This memo tracks a search: for Si11Sn (C222), what pressure brings the lattice parameter a to 2.6253 Å within 0.0040 Å? Each run uses PBEsol in VASP 6.6.1. The choice is restricted to the settings we can actually run, which are 0, 3, 6 and 12 GPa.

At 3 GPa, the first result is 2.6485 Å. So far the result is too high. We know that pressure usually shortens the lattice parameters, so that points to 12 GPa as the next setting. It gives 2.5883 Å. From the last two runs, a linear estimate lands at about 6.5 GPa. The closest setting we can use is 6 GPa. Result: 2.6256 Å. Close enough to the target of 2.6253 Å, so we are done after three runs.